### Matching a required band gap within a set of crystals that contain tantalum

Among 12 crystals that contain tantalum, a crystal with a band gap of 1.983 eV, within 0.100 eV, was sought. Candidates were calculated one after another using revPBE in SIESTA. These calculations started from structures that had already been relaxed with PBE. For each candidate, the mean atomic mass was known beforehand:

```
candidate    structure  mean atomic mass (u)
Ti2Ta2NbC5         R3m                 61.06
LiTaO3             R3c                 47.18
Sr2Ta2O7         Fd-3m                 59.01
CaTa2O6       P4_2/mnm                 55.33
HfTaSiC            R3m                 99.88
Ca2Ta2O7         Fd-3m                 50.37
Ta6AsCN4            Pm                102.39
Ta2Zn2O7         Fd-3m                 54.97
Ta2O5             Cmmm                 63.13
ZrTa2Nb2WN6        P-6                 75.57
Ba2TaAlO6       P4/mmm                 57.86
ZrTaSi2           Pmm2                 82.09
```

Candidates were picked using a trend seen in earlier results for crystals that contain tantalum, where those with a higher mean atomic mass mostly showed a smaller band gap.

CaTa2O6 was calculated first and gave 2.557 eV.

The value was too high. The search moved to a higher mean atomic mass with Ta2O5 (63.13 u), which gave 2.058 eV.

With a result within the tolerance around the target of 1.983 eV, this crystal was taken as the match after two runs.